This section searches 11 crystals of space group Cm for a band gap of 3.486 eV within 0.100 eV, calculating one candidate at a time with HSE06 in VASP. All calculations use structures relaxed beforehand with PBEsol. The table below gives the known mean atomic mass of every candidate.

```
candidate    mean atomic mass (u)
In6PN5                       65.8
Cd3HgTe3S                   119.1
GaSb3Te4Se2                 110.3
GaAlSb2                      85.1
YSc2Ga3N6                    39.3
GaAgSe2                      83.9
ZnCd3Te4                    114.1
ScTaNbAlO8                   39.5
InSbTe2Se                   114.2
K3Na3Cu6As4                  54.2
Li4Sn2SO5                    31.4
```

Among crystals of space group Cm, a higher mean atomic mass has mostly gone with a smaller band gap in earlier results, and the choice is made accordingly.

1. The search begins with K3Na3Cu6As4. Its band gap is 1.524 eV.
2. Too low a result calls for a lower mean atomic mass. The candidate Li4Sn2SO5, at 31.4 u, gives 3.464 eV.

Since this crystal matches the target of 3.486 eV, the search concludes with it.